This section follows a search for the biaxial strain in the (001) plane that brings the band gap of MgMn2Se3 (Cmcm) to 0.43 eV, with a tolerance of 0.02 eV, based on PBE runs in VASP. Runs are available at -1.5, 0, +1.5 and +3 % and at no other settings, which means the setting in question can only be one of these.

The search begins at 0 %, where the result is 0.55 eV. Being too high, this value calls for a second run to settle the direction, made at +3 % and giving 0.75 eV.

From a straight line through the last two runs, the target should be reached at about -1.8 %. The next run is therefore made at -1.5 %, the nearest setting available, and gives 0.42 eV. This satisfies the tolerance, and the search is complete.

Each run mentioned above appears in the table that follows, listed in the sequence in which it was made.

```json
[
  {"strain (%)": 0, "band gap (eV)": 0.55},
  {"strain (%)": 3, "band gap (eV)": 0.75},
  {"strain (%)": -1.5, "band gap (eV)": 0.42}
]
```